# Picking out one of the crystals of space group R-3m that contain oxygen by its volume per atom

The question is which of 9 crystals of space group R-3m that contain oxygen has a volume per atom of 10.11 Å³, within 0.20 Å³. The volume per atom is calculated for one candidate at a time with PBE in Quantum ESPRESSO 7.5.

The table below gives the mean atomic mass of each candidate, which is already available.

| candidate | mean atomic mass (u) |
|---|---|
| CsBiO2 | 93.47 |
| LiBiO2 | 61.98 |
| CuScO2 | 35.12 |
| LiSbO2 | 40.17 |
| BaMn4O8 | 37.31 |
| K2ZrAl2O6 | 29.03 |
| LiAsO2 | 28.46 |
| BeAg4O6 | 48.77 |
| LiPO2 | 17.48 |

The choice of candidates is guided by earlier results for crystals of space group R-3m that contain oxygen, in which a higher mean atomic mass has mostly gone together with a larger volume per atom. First up is CuScO2, with a result of 13.02 Å³. The result is too high, so a crystal whose mean atomic mass is lower comes next. That is LiPO2 (17.48 u), which gives 9.90 Å³. As the result lies below the target, the search continues with LiAsO2, where the mean atomic mass is higher at 28.46 u, and obtains 10.91 Å³. Unfortunately this one ends without a hit. Every result so far, read together with the rule that steered the search, points to a mean atomic mass between 17.48 u and 28.46 u, and none of the candidates we haven't tried yet lies in that range. For the record, LiPO2 came closest to 10.11 Å³ with 9.90 Å³.